To find the biaxial strain in the (0001) plane at which AlBiO3 (R3m) has a strain normal to the plane of 0.8 % (within 0.1 %), I ran revTPSS calculations in VASP 6.6.1. We can run the calculations at -2.4, -1.2, +1.2 and +2.4 % and at no other setting.

A first calculation at -1.2 % returns 0.4 %. So far the value is too low. The next setting follows from the fact that a crystal that is stretched in a plane usually gets thinner across it, which points to -2.4 %. Its result is 0.8 %. That is within the tolerance, so the search stops here.